The question here is which of 10 crystals that contain iridium has a degree of spin polarisation near the Fermi level of 17 %, within 1 %. We calculate the degree of spin polarisation near the Fermi level for one candidate at a time, using PBE in VASP. We took the structures as relaxed with PBEsol and did not relax them again. Below are the candidates together with their known mean atomic mass.

```
candidate    structure  mean atomic mass (u)
Co2NiIr           P3m1                 92.19
Al4Co2NiIr        Pmmm                 59.59
Co2RhIr           R-3m                103.25
Co7Ir            P-6m2                 75.59
AlCo2Ir           Immm                 84.27
CoRhIr2           C2/m                136.57
CoIr2Ru3         P-3m1                124.43
KMnIrAs2         I-4m2                 87.22
Fe2CoPt2Ir3       Pmm2                142.18
CrIr3Si4            R3                 92.62
```

In crystals that contain iridium, as earlier results show, the degree of spin polarisation near the Fermi level mostly decreases as the mean atomic mass becomes higher. This served as our guide in the search. We start with Co2NiIr, which gives 19 %. Since the value is too high, the next choice is CrIr3Si4, with a higher mean atomic mass of 92.62 u. Its result is 17 %. This is within the tolerance of the target value, so this crystal is the one we wanted and no further candidates need to be checked.